For CdPbTe2 (P3m1), we want a minimum direct gap of 1.367 eV (within 0.010 eV) and ask which pressure gives it. Calculations with PBE in PySCF 2.15.1 were used to find out. The structures we used were relaxed beforehand with a different method, LDA. The runs were limited to 0, 0.5, 1, 1.5 and 2 GPa, so no other settings were available to us.

At 0 GPa, the result is 1.423 eV. The value from the first run, at the extreme setting, was too high. With only one direction left to go, we moved on to 0.5 GPa. This run gave 1.361 eV. That lies within the tolerance of the target, so no more runs are needed. An interpolation between the runs puts the exact value of 1.367 eV at about 0.452 GPa.